For Al2GaP3 (P3m1), which biaxial strain in the (0001) plane gives a band gap of 1.278 eV, within 0.010 eV? Each run is a PBEsol+D3 calculation in GPAW 26.7.0. The atomic positions and cells were relaxed with LDA before this step. The set of possible settings is fixed. It consists of -2.4, -1.6, -0.8 and 0 %.

The search begins at −0.8 %, with a result of 1.359 eV. This is too high. One run does not show the direction. A second run at 0 % gives 1.429 eV. Draw a straight line through the last two results. It meets the target at roughly −1.73 %. Next run: −1.6 %, giving 1.274 eV. That meets the tolerance, and the search stops after three runs.